Which of 12 crystals of space group R3m that contain selenium has a minimum direct gap of 0.811 eV, within 0.040 eV? Calculations in GPAW 26.7.0 with PBE+D3(BJ) answer this, one candidate after another.

Earlier calculations give the volume per atom of each candidate. The table lists them.

| candidate | volume per atom (Å³) |
|---|---|
| Cd2TeSe | 31.278 |
| WTeSe | 21.950 |
| YBiSe2S | 26.808 |
| InSbTeSe2 | 27.308 |
| Zn2TeSe | 25.288 |
| Sc2TeSeS | 24.392 |
| Bi2Te2Se | 31.480 |
| InSbSe3 | 25.562 |
| Cd2SeS | 26.642 |
| GaSe | 24.550 |
| WSe2 | 19.816 |
| ZnPbSe2 | 28.113 |

Earlier results for crystals of space group R3m that contain selenium show a pattern. Those with a larger volume per atom mostly have a smaller minimum direct gap. This guides our choice among them. First, Zn2TeSe is calculated. Its minimum direct gap is 0.605 eV. Since the result is too low, the next candidate has a smaller volume per atom. It is GaSe, whose volume per atom is 24.550 Å³. The calculation gives 0.785 eV. This crystal meets the target within the tolerance. No further candidates are needed.